The search runs over 13 crystals of space group Pmm2. The target minimum optical phonon frequency is 156 cm⁻¹, within 6 cm⁻¹. One candidate at a time gets a PBEsol calculation in VASP. From earlier calculations, we already know the volume per atom of each candidate. Here they are.

| candidate | volume per atom (Å³) |
|---|---|
| NbMoN2 | 10.3 |
| AlGaIn2P4 | 22.7 |
| AlGaAsN | 16.0 |
| Ba2LaTaO6 | 17.7 |
| CaHgAsI | 38.5 |
| Mg3HgSe2S2 | 25.0 |
| NiPdSi2 | 12.7 |
| TaNb3N4 | 10.6 |
| TaNb3As2P2 | 16.3 |
| ScAgTeS | 22.2 |
| Al2GaBP4 | 17.9 |
| Zn4Te3Se | 26.5 |
| Zn4SeS3 | 20.0 |

We can lean on earlier results for crystals of space group Pmm2. In those, the minimum optical phonon frequency is mostly lower where the volume per atom is larger. So we pick candidates with that in mind. First up is CaHgAsI, which gives 24 cm⁻¹. That is too low. So we want a crystal whose volume per atom is smaller. We take ScAgTeS, with a volume per atom of 22.2 Å³. It gives 66 cm⁻¹. The value is below the target. Next comes a crystal with a smaller volume per atom: TaNb3N4, at 10.6 Å³. Its result is 181 cm⁻¹. A linear estimate from the last two points says the volume per atom should be about 13.1 Å³. The closest remaining candidate is NiPdSi2, with 12.7 Å³. Its result is 152 cm⁻¹. This meets 156 cm⁻¹ within the tolerance. So the search has found its crystal.